Sought: the thickness of a film with (110) faces that gives AlP (zinc blende) an ionisation energy of 6.20 eV ± 0.02 eV. Method: LDA. Program: GPAW. All structures had been relaxed with PBEsol before these calculations. Calculations are available only at 3.9, 7.7, 11.6 and 15.5 Å.

The first run, at 11.6 Å, gives 5.89 eV. This is too low. The direction of the dependence is not yet known, so a second run is made at 7.7 Å. It gives 5.94 eV.

Since the change was in the right sense but too small, 3.9 Å is tried next, giving 6.20 eV. This satisfies the tolerance for the target value 6.20 eV, and the search ends after three runs.